In this exercise we ask at which biaxial strain in the (0001) plane the strain normal to the plane of GaInS2 (R3m) reaches -1.56 %, within 0.10 %. We answer it with LDA calculations in SIESTA. Keep in mind that results can be obtained for -2, -1, +1 and +2 % only, so those are the settings we can check.

The first run, at +1 %, gives -0.74 %. With the result too high, we use a piece of physics: a crystal that is stretched in a plane usually gets thinner across it. That puts the next setting at +2 %, and the calculation gives -1.52 %. We are within the tolerance now, and the search stops.